## Setting the strain normal to the plane of TiCd2GeO6 (R3) by adjustment of the biaxial strain in the (0001) plane

For TiCd2GeO6 (R3), the aim is a strain normal to the plane of -1.7 %, within 0.2 %, and the quantity to be varied is the biaxial strain in the (0001) plane. The calculations were carried out at the PBE level in VASP. Calculations are, however, available only at -2, -1, +1 and +2 %, so the answer must be drawn from these settings alone.

A first calculation at -2 % produces 1.8 %.

It is known that a crystal that is stretched in a plane usually gets thinner across it. As the result obtained so far is too high, the search moves accordingly to +1 %, where the value is -0.9 %.

A straight line through the last two runs reaches the target at about +1.9 %. The nearest available setting is +2 %, which gives -1.7 %.

As this is within the tolerance of the target, the search is complete, having required three runs in all.